Find which of 13 crystals that contain nitrogen has a minimum direct gap within 0.200 eV of 2.494 eV. Each candidate is calculated in turn, using GLLB-SC in GPAW. Before these calculations, the structures were relaxed with PBEsol. For every candidate the mean atomic mass is known in advance:

```
candidate   structure  mean atomic mass (u)
ScInN2          P-6m2                 46.95
Al3BN4           C2/m                 18.47
NaN3             C2/m                 16.25
Si4GeSnN8          P1                 29.70
Al3InN4            Pm                 31.47
GaInN2         Pmc2_1                 53.14
BaHfN2            R3m                 85.96
Sc2AlN3          Immm                 26.49
NaCNO             R3m                 16.25
InAlN2           R-3m                 42.45
AlN           WC type                 20.49
BaSr3Si4N8         Cm                 39.04
ScAlInN3         P3m1                 38.13
```

We are guided by earlier results for crystals that contain nitrogen: where the mean atomic mass is higher, the minimum direct gap is mostly smaller. Starting with ScInN2, the calculated minimum direct gap is 1.490 eV. The result is too low, so a crystal with a lower mean atomic mass comes next: ScAlInN3, with a mean atomic mass of 38.13 u. It gives 3.957 eV. Linearly, the target corresponds to a mean atomic mass of about 43.36 u. Among the remaining crystals, InAlN2, with 42.45 u, is nearest. It gives 3.587 eV. Conclusion: the search, which took three runs, did not turn up a suitable crystal. By the guiding rule and the values obtained, the mean atomic mass ought to lie between 42.45 u and 46.95 u. No untried candidate is in that range. The result nearest to it came from ScInN2, at 1.490 eV.